At which strain along [001] under uniaxial stress does the band gap of Ba3ZrSn2O9 (P4/mmm) reach 3.112 eV, within 0.009 eV? Calculations with HSE06@PBE in GPAW are used to find out. For the record, PBEsol was used to relax the crystal structures before these values were calculated. The available settings are limited to -0.5, 0, +0.5 and +1 %.

The first run, at -0.5 %, gives 3.172 eV.

Run one used an extreme setting, and its value was too high. That leaves settings on one side only, and 0 % comes next, giving 3.115 eV.

Close enough to 3.112 eV, so no further runs are needed.